For AlAgS2 (P3m1) we ask which shear strain between [1-100] and [0001] gives a mean nearest-neighbour distance of 2.422 Å within 0.001 Å. The answer comes from a series of PET-OMat-S calculations carried out in UPET. Keep in mind that runs are possible only at 0, +1.5, +3 and +4.5 %.

The starting run at 0 % comes out at 2.427 Å. The first run used a setting at one end of the range, and its value came out too high. That leaves only settings on one side, so the next run uses +1.5 %, which gives 2.422 Å. This matches the target of 2.422 Å within the tolerance, so the search stops after two runs.